### Searching crystals of space group I4/m that contain oxygen for a target lattice parameter a

One candidate at a time, r2SCAN+D3(BJ) calculations in the unnamed code give the lattice parameter a of 10 crystals of space group I4/m that contain oxygen, until one reaches 5.550 Å within 0.009 Å. Each candidate's mean atomic mass is already available, as listed here.

| candidate | mean atomic mass (u) |
|---|---|
| Sr2CaMoO6 | 40.7 |
| Ca2TaSbO6 | 47.9 |
| ZnAl2SiO6 | 24.3 |
| Sc2ZnSiO6 | 27.9 |
| Sr2ZrTiO6 | 41.0 |
| Sr2MgMoO6 | 39.1 |
| Sr2ZnMoO6 | 43.3 |
| Sr2HfSnO6 | 56.8 |
| Ca2ZrTiO6 | 31.5 |
| ZnGa2SiO6 | 32.9 |

Among crystals of space group I4/m that contain oxygen, a higher mean atomic mass has mostly gone with a larger lattice parameter a in earlier results, and the search uses this. For Sr2HfSnO6, calculated first, the result is 5.699 Å. This is too high, so a crystal with a lower mean atomic mass is next: Sr2ZnMoO6, with 43.3 u. It gives 5.542 Å. This crystal is therefore the one sought, and the search ends after two runs.